To find the share of Bi replaced by As at which the bulk modulus of Mg3Bi2 (C2/m) comes to 44.83 GPa (within 0.80 GPa), I ran PBEsol calculations in VASP 6.6.1. Keep in mind that calculations could only be done for 0, 50, 75 and 100 %.

Starting at 0 %, the result is 39.96 GPa. With the first run at the end of the range already too low, the search could only move one way. Running 50 % gave 45.17 GPa. That matches 44.83 GPa within tolerance, so the search is done. By interpolation between the runs, the setting for exactly 44.83 GPa is near 46.7 %.